We sought the biaxial strain in the (111) plane at which the band gap of ZnS (zinc blende) reaches 4.069 eV, within 0.007 eV, using PBE0@PBE calculations in GPAW. The geometries were taken from earlier relaxations performed with r2SCAN. Runs can be carried out only at -1, -0.5, 0, +0.5 and +1 %, with no intermediate settings.

Starting at −1 %, we obtain 4.101 eV.

With the first run placed at one end of the range of settings and its result too high, all remaining candidates lie on a single side. Among them, 0 % comes next, and it gives 4.069 eV. This agrees with the target of 4.069 eV within the tolerance, and the search therefore ends here.